**Finding the thickness of a film with (10-10) faces that gives ZnS (wurtzite) a set band gap**

The band gap of ZnS (wurtzite) depends on the thickness of a film with (10-10) faces. We look for the setting that gives 2.31 eV, within 0.01 eV. Each run uses WC in GPAW. We take the structures as relaxed with PBE. Only a fixed set of settings is available: 6.7, 10, 13.3 and 16.7 Å.

The first run, at 13.3 Å, gives 2.08 eV. The value is too low. One run does not show which way to go, so we try 10 Å. It gives 2.16 eV. The value moves toward the target but stops short. We push on to 6.7 Å. This gives 2.31 eV. This meets the target of 2.31 eV. The search ends.